**A search through crystals of three elements for a given effective electron mass**

The task is to find a crystal among 12 crystals of three elements whose effective electron mass is 0.50 mₑ. A deviation of 0.02 mₑ is allowed. We calculate one candidate after another with LDA in Quantum ESPRESSO. For each candidate, the band gap is already known from previous calculations. The table collects them.

| candidate | structure | band gap (eV) |
|---|---|---|
| Si3Ge3N8 | R3 | 3.18 |
| AlBO3 | R-3c | 5.77 |
| Si2GeN4 | P2_1/m | 3.80 |
| Ag3AuS2 | R32 | 0.90 |
| GaInN2 | R-3m | 0.53 |
| Na2PdC2 | P-3m1 | 0.68 |
| Al2InP3 | I-4m2 | 1.41 |
| YAlN2 | P3m1 | 1.88 |
| GaIn5P6 | Pm | 0.57 |
| HfGeO4 | Pc | 3.86 |
| SrTiO3 | P4mm | 1.88 |
| Al3InN4 | Pm-3m | 1.85 |

Earlier data on crystals of three elements help here. In these, the effective electron mass is mostly larger where the band gap is larger. This tells us which candidate to try. First comes AlBO3. The calculated effective electron mass is 0.96 mₑ. The result is above the target. The next candidate should have a smaller band gap. We take YAlN2, whose band gap is 1.88 eV. It gives 0.26 mₑ. A linear estimate from the last two results points to a band gap near 3.21 eV. The closest remaining candidate is Si3Ge3N8 (3.18 eV). The result is 0.41 mₑ. A straight line through the last two results puts the target at a band gap of about 3.96 eV. Of the remaining candidates, HfGeO4 comes nearest, with 3.86 eV. It gives 0.59 mₑ. By a straight line through the last two results, we need a band gap of about 3.52 eV. Si2GeN4 has 3.80 eV, the nearest value left. Its result is 0.50 mₑ. The result is close enough to the target. This crystal is the answer.